# Search for the share of Pb replaced by Al that gives Pb (fcc) a target volume per atom

At which share of Pb replaced by Al does Pb (fcc) have a volume per atom of 30.1 Å³? A deviation of up to 0.7 Å³ is accepted. The search uses PBEsol calculations run in Quantum ESPRESSO. The set of accessible settings is limited to 0, 25, 50, 75 and 100 %.

Run 1: 100 %. Result: 16.2 Å³.
The first run used a setting at one end of the range. Its result was too low. Only settings on one side now remain. The next run uses 75 %. It gives 20.7 Å³.
A linear estimate from the last two runs gives about 23 %. The closest setting available is 25 %. The run there gives 27.5 Å³.
Drawing a straight line through the last two runs puts the target at about 6 %. The run is made at 0 %, as close as possible. It gives 30.0 Å³.
The target of 30.1 Å³ is met within the tolerance. The search stops here.